# Searching crystals that contain gallium for a target formation energy

Among 8 crystals that contain gallium, one with a formation energy of −0.248 eV/atom is sought. The tolerance is 0.010 eV/atom. Candidates are calculated one after the other with PBEsol in VASP 6.6.1. Each candidate's mean atomic mass is given in the following table.

```
candidate           mean atomic mass (u)
Al3GaP4 (Cc)                          34
GaAu2Si2B (P-6m2)                     88
VGaGe (Fdd2)                          64
Ga4SbAs2P (P3m1)                      73
Ga2In2SbAsP2 (P1)                     78
Sc7Ga5Ge6O30 (P1)                     33
AlGaIn8As10 (Pm)                      88
AlGa2InAsP3 (Ima2)                    56
```

Among crystals that contain gallium, a higher mean atomic mass mostly goes with a higher formation energy. Earlier results show this. The choice of candidate follows from it.

The opening candidate is GaAu2Si2B, with a result of 0.582 eV/atom. This lies above the target. The search moves to a lower mean atomic mass. The candidate is VGaGe (64 u), and it gives −0.251 eV/atom. This is the crystal sought. The search is complete.